The question is at which biaxial strain in the (0001) plane the band gap of SrTiO3 (P6_3/mmc) reaches 1.765 eV, within 0.010 eV. I answered it with PBE calculations in GPAW 26.7.0. The setup allows runs at 0, +1.2, +2.4 and +3.6 % and at no other settings.

The first run, at 0 %, gives 1.835 eV. With the first run at the limit of the range giving a value that was too high, every remaining setting lies on one side of it. Next in line was +1.2 %, which gave 1.771 eV. This meets the target of 1.765 eV within the tolerance, and the search stops after two runs.